Calculations with r2SCAN in the unnamed code are used to locate the strain along [110] under uniaxial stress at which the volume per atom of InSb (zinc blende) equals 35.690 Å³ to within 0.040 Å³. Runs are available only at 0, +1.2, +2.4 and +3.6 %.

At +3.6 %, the starting point, the result is 35.792 Å³. Because stretching a crystal usually gives it more volume, a value that is too high calls for a move toward +1.2 %. That run gives 35.431 Å³.

A straight line through the last two runs reaches the target at about +2.9 %. The nearest available setting, +2.4 %, gives 35.614 Å³. Neither +2.4 % nor +3.6 % gives a result within the tolerance, although the target of 35.690 Å³ falls between them. These are neighbouring settings, so no other choice remains. The closest result is 35.614 Å³, for +2.4 %, and a straight line between the two points reaches the target at about +2.9 %.